Aim of this series: the biaxial strain in the (001) plane giving Ga2O3 (C2/m) a mean nearest-neighbour distance of 1.872 Å within 0.001 Å, found from runs with PBEsol in VASP 6.6.1. Settings available for the runs: -1.6, -0.8, 0, +0.8 and +1.6 %. Nothing in between could be run.

First run at +1.6 %: 1.875 Å. Since the value was too high and stretching a crystal usually moves its atoms apart, the setting was moved to 0 %. That run gave 1.868 Å. From a straight line through the last two points, the target lay at about +0.91 %. At +0.8 %, the nearest available setting, the result was 1.872 Å. The search ended here, since the result was inside the tolerance. Total: three runs.